# Search among crystals of space group Immm for a target formation energy

Objective: a formation energy of −0.3268 eV/atom ± 0.0700 eV/atom among 16 crystals of space group Immm. Method: PBEsol in SIESTA, one candidate per run. For each candidate, the mean nearest-neighbour distance from earlier calculations is as follows.

| candidate | mean nearest-neighbour distance (Å) |
|---|---|
| HgPb2TeSe2 | 2.9791 |
| NiRu2Si6 | 2.3315 |
| Li2AgCl3 | 2.5618 |
| BiSbTe3 | 3.1058 |
| Al2Se3 | 2.5267 |
| Li2CuO2 | 1.9414 |
| Sc2AlN3 | 2.1322 |
| Li2PdO2 | 1.9620 |
| CdPb2TeSe2 | 2.9719 |
| Na2PtS2 | 2.5991 |
| TiTaGe2 | 2.6050 |
| NaLi5CdBr8 | 2.7451 |
| TiRu3O8 | 1.9310 |
| TaNb2P3 | 2.4871 |
| Sr2CuO3 | 2.1289 |
| Ba2CuO3 | 2.1965 |

The choice of candidates follows a trend seen earlier for crystals of space group Immm. Where the mean nearest-neighbour distance is larger, the formation energy is mostly higher as well. The search begins with CdPb2TeSe2, for which the result is −0.4685 eV/atom. The result is too low. BiSbTe3, with a larger mean nearest-neighbour distance (3.1058 Å), follows and gives −0.0510 eV/atom. Fitting a straight line to the last two results gives a mean nearest-neighbour distance near 3.0173 Å. HgPb2TeSe2, with 2.9791 Å, is closest among those left and returns −0.3928 eV/atom. This crystal meets the target, and no further candidates need to be checked.